# Target band gap of HfWO5 (Pmn2_1) by varying the strain along [100] under uniaxial stress

We searched for the strain along [100] under uniaxial stress that brings the band gap of HfWO5 (Pmn2_1) to 0.971 eV within 0.004 eV, using PBE in GPAW. The possible settings are -3.6, -2.4, -1.2 and 0 %, and no others.

First result: 0.944 eV, at 0 %.

With the first run at an extreme setting and its value too low, the search can only continue to one side. −1.2 % gives 0.969 eV. This lies close enough to the target of 0.971 eV, and the search is complete after two runs.